The aim is to find, among 12 crystals that contain phosphorus, a crystal whose formation energy is −0.53 eV/atom, to within 0.07 eV/atom. Candidates are calculated one after the other using PBE in SIESTA. For each candidate, the volume per atom is known from earlier calculations:

```
candidate           volume per atom (Å³)
Al5Ga2InAs6P2 (Pm)                23.910
Al3In3PN5 (P3m1)                  14.735
CaMg2P2O8 (R3m)                   10.788
Mg2InPO2 (I4/mmm)                 15.236
LiFePO4 (R-3)                     11.765
MnP4 (P-1)                        14.833
Al3GaAs3P (Pm)                    23.248
Ga3AsP2 (Imm2)                    22.254
InCd2P (Cmcm)                     25.157
Ga4As3P (P-43m)                   23.362
NbPO4 (Cmcm)                      11.253
Hg3PIO4 (P2_13)                   17.031
```

Among crystals that contain phosphorus, a larger volume per atom has mostly gone with a higher formation energy in earlier results. That is a useful guide for picking the next candidate.

The search starts with NbPO4, which gives −2.19 eV/atom. The value falls short, so the search turns to Al3GaAs3P, whose volume per atom is larger at 23.248 Å³. Its result is −0.50 eV/atom. So this is the crystal in question, and the search stops after two runs.